### Tuning the volume per atom of NbWMo2 (Cmm2) by strain along [100] under uniaxial stress

The strain along [100] under uniaxial stress at which the volume per atom of NbWMo2 (Cmm2) equals 16.606 Å³ within 0.020 Å³ is sought. Calculations are carried out with PBE in the unnamed plane-wave code. Calculations can be performed only at -3, -1.5, 0, +1.5 and +3 %.

The initial setting is −1.5 %, for which the calculation gives 16.254 Å³. The value obtained so far is too low. Since stretching a crystal usually gives it more volume, the next run is made with +1.5 %, which gives 16.498 Å³.

A linear estimate places the target at about +2.8 %. Since +3 % is the nearest setting available, the next run is made there, with a result of 16.610 Å³. This result is accepted as within the tolerance, and the search is concluded.